Volume per atom of Ti2TaVC4 (C2/m) as a function of biaxial strain in the (001) plane

The volume per atom of Ti2TaVC4 (C2/m) was to be brought to 10.012 Å³, within 0.030 Å³, by choice of the biaxial strain in the (001) plane. The runs used SevenNet-l3i5 in SevenNet. Runs were possible only at the following settings: -4.5, -3, -1.5 and 0 %.

At -4.5 %, the first run gave 9.625 Å³. The result up to this point was too low, and stretching a crystal usually gives it more volume. The search therefore went on with -1.5 %, which gave 10.026 Å³.

With this the target was reached within the tolerance. The search took two runs in total. By interpolation, 10.012 Å³ itself corresponded to about -1.60 %.